The density of crystals that contain manganese and a search for a target value

The question here is which of 14 crystals that contain manganese has a density of 5.0 g/cm³, within 0.2 g/cm³. The density is calculated one candidate at a time with PBEsol in VASP.

The following table gives the mean atomic mass of all candidates, which is known beforehand.

```
candidate    structure  mean atomic mass (u)
Na2VMn3O8         R-3m                  27.8
Mg3Mn       Cu3Au type                  32.0
Ca2ZrMnBi4       P-4m2                 132.8
MnCoNiPt          Imma                  91.9
LiMnPO4            I-4                  22.4
MnHO2           Pmn2_1                  22.0
Ca3MnO4          Pm-3m                  29.9
TiMnSi2         Pmn2_1                  39.7
Mn3O4         I4_1/amd                  32.7
SrMnSi          P4/nmm                  56.9
Mn2S3O          Pmn2_1                  37.0
TiMnGa2           Cmmm                  60.6
MnFe2Co           Imma                  56.4
MnFe2O4         spinel                  32.9
```

Among crystals that contain manganese, a higher mean atomic mass has mostly been found together with a higher density in earlier results, so this helped decide which candidate to try next. For the first candidate, MnFe2O4, the calculated density is 5.7 g/cm³. The value is too high. The next choice is therefore LiMnPO4, which has a lower mean atomic mass of 22.4 u, and its result is 3.0 g/cm³. The last two results give a straight line. The target lies at a mean atomic mass of about 30.2 u. Of the candidates left, Ca3MnO4 is closest (29.9 u). It gives 3.9 g/cm³. Since the result is below the target, a crystal with a higher mean atomic mass is chosen next. This is Mn3O4, whose mean atomic mass is 32.7 u, and it gives 4.9 g/cm³. Since this lies within the tolerance, this crystal is the one being searched for.